Matching a required formation energy of In5Sb2As3 (Cm) through the share of In replaced by Al

This search looked for the share of In replaced by Al that gave In5Sb2As3 (Cm) a formation energy of −0.13 eV/atom, within 0.01 eV/atom. The formation energy was calculated with PBEsol, using VASP 6.6.1. Because runs were possible at 0, 20, 60, 80 and 100 % only, the search was restricted to this set of settings.

The first setting tried was 60 %, and the result was −0.21 eV/atom. The value was below the target. Since one run could not show the direction, a second run was made at 0 %, which gave −0.13 eV/atom. The result was within the tolerance, and the search ended here after two runs.